The question here is which of 9 films that contain nitrogen has a band gap of 0.303 eV, within 0.070 eV. The band gap is calculated for one candidate at a time with PBEsol in VASP.

Each candidate's mean nearest-neighbour distance has been calculated before, and the table below summarizes these results.

\begin{tabular}{lrrr}
\hline
candidate & crystal structure & film & mean nearest-neighbour distance (Å) \\
\hline
B4PN3(010) & Cm & 5.2 Å & 1.512 \\
Zr2N(001) & rutile & 6.5 Å & 2.134 \\
AlGaB2N4(010) & Cm & 7.1 Å & 1.606 \\
TiN(001) & rock salt & 4.2 Å & 2.032 \\
Y2ScInN4(11-20) & R-3m & 5.0 Å & 2.168 \\
Ti5MoN6(100) & C2/m & 4.5 Å & 2.041 \\
Al3InN4(010) & Cm & 8.0 Å & 1.880 \\
AlN(110) & rock salt & 15.7 Å & 1.980 \\
Al3P2N(11-20) & P3m1 & 3.6 Å & 2.071 \\
\hline
\end{tabular}

Since, among films that contain nitrogen, the band gap has mostly been smaller where the mean nearest-neighbour distance is larger, the workflow takes this into account when choosing the next candidate.

The first calculation, for Al3P2N(11-20), yields 1.801 eV. With the last result too high, Y2ScInN4(11-20) is chosen next for its larger mean nearest-neighbour distance of 2.168 Å. Its calculation gives 0.296 eV. The result matches the target of 0.303 eV within the tolerance, so the search stops with this crystal.